**On the maximum zone-centre phonon frequency without LO shift of crystals that contain sulfur and the choice of a crystal with a set value**

The question is which of 13 crystals that contain sulfur has a maximum zone-centre phonon frequency without LO shift of 443.7 cm⁻¹, within 9.0 cm⁻¹. The maximum zone-centre phonon frequency without LO shift is calculated with WC in SIESTA, one candidate at a time.

The candidates and their volume per atom, as known from earlier calculations, are set out below.

```
candidate,volume per atom (Å³)
Cu2ZnSnS4 (I-4),19.8
Zn3TeS2 (I-4m2),22.4
Ag2AuAsS4 (P-42m),22.4
LiAlS2 (P3m1),19.8
RbLaS2 (R-3m),30.0
Pb4TeSe2S (Pmm2),29.6
ZnSnS2 (R-3m),19.8
Cd2PbSe2S (P-3m1),23.6
VCu3S4 (P-43m),19.0
Cu2AuAsS4 (P-42m),19.6
Zn3Cd2Se2S3 (R3m),23.1
HgS (P6_3mc),26.0
Zn4TeSe2S (Pmm2),23.4
```

The choice was guided by earlier results for crystals that contain sulfur, in which a larger volume per atom usually accompanied a lower maximum zone-centre phonon frequency without LO shift.

Starting with Cu2ZnSnS4, the calculation gives a maximum zone-centre phonon frequency without LO shift of 340.2 cm⁻¹.

As the value is below the target, VCu3S4 is chosen next for its smaller volume per atom of 19.0 Å³, and it gives 447.3 cm⁻¹.

Its result meets the target of 443.7 cm⁻¹ within the tolerance, which identifies it as the crystal sought.